## Finding the biaxial strain in the (0001) plane at which YCrO3 (R-3c) attains a target density

I searched for the biaxial strain in the (0001) plane at which the calculated density of YCrO3 (R-3c) equals 5.662 g/cm³ within 0.004 g/cm³. All runs used PBE in VASP. Only a fixed set of settings could be run, namely -1.5, -1, -0.5 and 0 %.

The first run, at −1.5 %, gave 5.752 g/cm³. It is known that stretching a crystal usually lowers its density. Because the current value was too high, this pointed to −0.5 % as the next setting, and the run there gave 5.692 g/cm³. A straight line through the last two runs reaches the target at about 0.00 %. The nearest available setting is 0 %, and it gave 5.662 g/cm³. This falls within the tolerance, and the search was complete.